Task: find the strain along [100] under uniaxial stress at which the band gap of BaMgTe2O7 (Ama2) reaches 2.62 eV, within 0.01 eV. Each trial is an r2SCAN calculation in VASP 6.6.1. The settings that can be run are -3, -1.5, 0, +1.5 and +3 %, and nothing in between.

The first run, at 0 %, gives 2.71 eV. With the result above the target and only one run done, the direction is unclear. A run at +1.5 % gives 2.66 eV.

From a linear estimate based on the last two runs, the target lies near +2.7 %. The closest setting we can use is +3 %, giving 2.60 eV. Since 2.62 eV lies between the results for the adjacent settings +1.5 % and +3 %, and neither is within the tolerance, no available setting fits. The best we can report is +3 %, giving 2.60 eV. Linear interpolation between the two suggests about +2.5 %.